Which of 8 crystals of space group Pm-3 has a longitudinal speed of sound of 5.44 km/s, within 0.04 km/s? The longitudinal speed of sound is computed one candidate at a time with PBEsol in Quantum ESPRESSO 7.5.

The mean nearest-neighbour distance of every candidate is already known from previous calculations:

\begin{tabular}{lr}
\hline
candidate & mean nearest-neighbour distance (Å) \\
\hline
AlPtMo6 & 2.509 \\
TaW7 & 2.598 \\
CuPtMo6 & 2.495 \\
AgPtMo6 & 2.546 \\
PtRhMo6 & 2.530 \\
PtIrMo6 & 2.538 \\
Mo6SiGe & 2.499 \\
Nb6IrSn & 2.608 \\
\hline
\end{tabular}

Earlier results for crystals of space group Pm-3 show that a larger mean nearest-neighbour distance mostly goes with a lower longitudinal speed of sound, which guides the choice here.

1. First candidate PtRhMo6, result 5.93 km/s.
2. Above the target. A larger mean nearest-neighbour distance is tried with TaW7 (2.598 Å), which gives 5.00 km/s.
3. By a linear estimate the target needs a mean nearest-neighbour distance of about 2.566 Å. I ran AgPtMo6 (2.546 Å), the nearest remaining, and got 5.65 km/s.

Result: nothing found. To reach 5.44 km/s, the crystal would need a mean nearest-neighbour distance in the range 2.546 Å to 2.598 Å, judging by the runs so far and the search rule. None of the candidates not yet tried lies there. The closest was AgPtMo6, with 5.65 km/s.